**How the pressure controls the lattice parameter c of MgO (P6_3/mmc)**

We want the pressure at which MgO (P6_3/mmc) has a lattice parameter c of 4.08 Å, give or take 0.01 Å. To find it we run LDA calculations with VASP. Keep in mind, though, that runs are possible at 0, 4, 8, 12 and 16 GPa and nowhere in between.

The first run is at 0 GPa, and it comes out at 4.14 Å. What we have so far is too high. Physics helps here: pressure usually shortens the lattice parameters. Following that, the next setting is 8 GPa, and it gives 4.08 Å. That is within the tolerance of the target, so the search stops here.